Biaxial strain in the (10-10) plane needed for a given strain normal to the plane in MnFeSeS (R3m)

The aim is to find the biaxial strain in the (10-10) plane at which MnFeSeS (R3m) has a strain normal to the plane of 2.593 %, within 0.200 %. Method: PBEsol in the unnamed plane-wave code. Calculations can be done at -2.4, -1.2, +1.2 and +2.4 % and at no other setting.

A run at +1.2 % yields -1.114 %. -2.4 % comes next, because a crystal that is stretched in a plane usually gets thinner across it and the value so far is too low. It gives 2.512 %. This meets the target of 2.593 % within the tolerance, and the search ends after two runs.